Tuning the lattice parameter a of AlAs (zinc blende) by pressure

Which pressure gives AlAs (zinc blende) a lattice parameter a of 5.6098 Å, within 0.0070 Å? Runs with LDA in SIESTA 5.4.2 settle it. Calculations are limited to the settings 0, 2, 4 and 6 GPa.

At 0 GPa, the first result is 5.6572 Å. The value so far is too high. Since pressure usually shortens the lattice parameters, the next setting is 4 GPa, which gives 5.5654 Å. A straight line through the last two results points to roughly 2.1 GPa. We take 2 GPa, the nearest setting available, and get 5.6090 Å. That meets the target 5.6098 Å within the tolerance. Search complete after three runs.